Notes on strain along [0001] under uniaxial stress and the target minimum direct gap of Mg2ZnO3 (P-3m1)

Question: at which strain along [0001] under uniaxial stress does the minimum direct gap of Mg2ZnO3 (P-3m1) reach 3.245 eV, within 0.010 eV? Calculations with PBEsol in the unnamed code are used to find out. Runs can be done only at -1.6, -0.8, 0, +0.8 and +1.6 %.

At +1.6 % the result is 3.030 eV. With the first run at the end of the range and the result too low, the search can only go one way. 0 % comes next and gives 3.142 eV.

The last two runs, joined by a straight line, put the target near −1.47 %. Next is −1.6 %, the nearest available, with 3.243 eV. That is within the tolerance of the target, so the search stops here.

All runs described above are listed below in the order they were made.

\begin{tabular}{lr}
\hline
strain (\%) & minimum direct gap (eV) \\
\hline
1.6 & 3.030 \\
0 & 3.142 \\
-1.6 & 3.243 \\
\hline
\end{tabular}